In2Te3 (single layer): adjusting biaxial strain in its plane to obtain a required film height

For In2Te3 (single layer), the question is which biaxial strain in its plane yields a film height of 7.06 Å, within 0.01 Å. The answer is sought through PBEsol calculations performed with GPAW. The runs were restricted to -2, -1, 0, +1 and +2 %, and no other settings can be evaluated.

A first calculation is made at +1 %, with the result 6.94 Å. The value falls short of the target, and one run alone does not indicate the direction of change. A second run at -1 % yields 7.06 Å. With this result inside the tolerance, the search stops.